It is to be determined at which pressure the mean nearest-neighbour distance of NbBiC2 (P6_3mc) reaches 2.116 Å, within 0.001 Å. This is answered by calculations with PBE+D3(BJ) in VASP. The available settings are limited to 0, 0.5, 1 and 2 GPa, and no runs are possible at other values.

The search is started at 0.5 GPa, where 2.119 Å is found.

So far the result is too high. It is known that pressure usually brings the atoms closer together. The search is therefore moved to 2 GPa, and 2.113 Å is obtained.

The last two runs are joined by a straight line, which meets the target at roughly 1.25 GPa. A run at 1 GPa, the nearest available setting, yields 2.117 Å.

This is within the tolerance around the target of 2.116 Å, and the search is ended after three runs.